### Adjusting biaxial strain in the (001) plane to reach a set maximum zone-centre phonon frequency without LO shift for Al2GaAs3 (I-4m2)

This report covers a search for the biaxial strain in the (001) plane that gives Al2GaAs3 (I-4m2) a maximum zone-centre phonon frequency without LO shift of 388 cm⁻¹ within 1 cm⁻¹, based on PBE calculations in VASP 6.6.1. Runs can only be made at the following settings: -2, -1, 0, +1 and +2 %.

A first run at -1 % gives a value of 381 cm⁻¹. The result lies below the target. A second run at -2 % is made to find the direction and yields 388 cm⁻¹. The search ends here, since the result is close enough to the target. Total: two runs.